Which biaxial strain in the (010) plane brings the density of ZrMo2O8 (C2/c) to 4.486 g/cm³ within 0.007 g/cm³? Runs with PET-OMat-S in UPET answer this. The available settings are -3, -1.5, 0, +1.5 and +3 %. No other settings can be run.

Starting at 0 % yields 4.580 g/cm³. The current value is too high, and stretching a crystal usually lowers its density. We therefore try +1.5 % and get 4.543 g/cm³. A straight line through the last two runs reaches the target near +3.8 %. The closest available setting is +3 %, which gives 4.487 g/cm³. That is close enough to 4.486 g/cm³. The search stops after three runs.